This search concerns 9 sheets that contain cobalt, of which one with a maximum atomic spin moment within 0.08 μB of 2.23 μB is to be found. Each candidate is evaluated separately in VASP with PBE.

Values of mean nearest-neighbour distance from earlier calculations are given for all candidates in the following table.

| candidate | mean nearest-neighbour distance (Å) |
|---|---|
| CoICl | 2.4500 |
| Cd2FeCoBr8 | 2.6546 |
| CoNiTeSe | 2.3873 |
| CoSe | 2.3068 |
| CoNiBr4 | 2.5582 |
| CoI2 | 2.7759 |
| CoS2 | 2.2432 |
| CoCl2 | 2.4383 |
| CoCuTeSe | 2.4396 |

The choice of candidates is guided by earlier results for sheets that contain cobalt, in which a larger mean nearest-neighbour distance mostly goes with a larger maximum atomic spin moment.

CoCuTeSe was calculated first and yielded 1.80 μB. To bring the value up, the next pick had a larger mean nearest-neighbour distance. It was CoNiBr4, whose mean nearest-neighbour distance was 2.5582 Å, and the result was 2.44 μB. As the last result is too high, CoICl, with a smaller mean nearest-neighbour distance (2.4500 Å), was calculated next and gave 2.27 μB. This is within the tolerance of the target, so this crystal is the one sought, and the search was ended after three runs.